Problem: find the strain along [100] under uniaxial stress for which the band gap of ZrHfSi2O8 (I-4m2) is 4.862 eV, within 0.004 eV. Method: calculations with PBEsol, carried out in VASP. The available settings are -2.4, -1.6, -0.8 and 0 %, and no other values can be run.

The search begins with a run at 0 %, which gives 4.779 eV.

Next comes -1.6 %, which gives 4.833 eV. It is chosen because the first run, made at the extreme setting, gave a value that was too low, so only settings on the opposite side are left to try.

From a straight line through the two latest points, the target should be near -2.46 %. At -2.4 %, the nearest possible setting, we get 4.860 eV.

This is within the tolerance of the target, so the search ends here.